Crystals that contain titanium: finding a crystal by its Young's modulus

The question: which of 10 crystals that contain titanium has a Young's modulus of 140.9 GPa, within 10.0 GPa? The Young's modulus is calculated with PET-OMat-S in UPET, for one candidate at a time. Earlier calculations give the mean nearest-neighbour distance of each candidate. They are listed below.

```
candidate	structure	mean nearest-neighbour distance (Å)
Ti4Fe3Co	Im-3m	2.563
Ti2Ta3C5	C2/m	2.194
TiTaNb2N4	P4/mmm	2.169
Ti2NbN3	I4/mmm	2.112
TiNiPt2Si4	Pm	2.431
ZrHfTi2Cr8	P3m1	2.569
ZrTi4N5	R-3m	2.150
TiCoNiSi6	P3m1	2.344
Ti2SiN	R-3m	2.243
LiTiFePt	F-43m	2.586
```

For crystals that contain titanium, earlier results link mean nearest-neighbour distance and Young's modulus. Where the mean nearest-neighbour distance is larger, the Young's modulus is mostly lower. That steers the search.

Our first choice is TiCoNiSi6. The calculation gives 166.9 GPa. Too high. The next candidate should have a larger mean nearest-neighbour distance. We take TiNiPt2Si4 (2.431 Å), which gives 135.5 GPa. That matches 140.9 GPa. The search ends after two runs.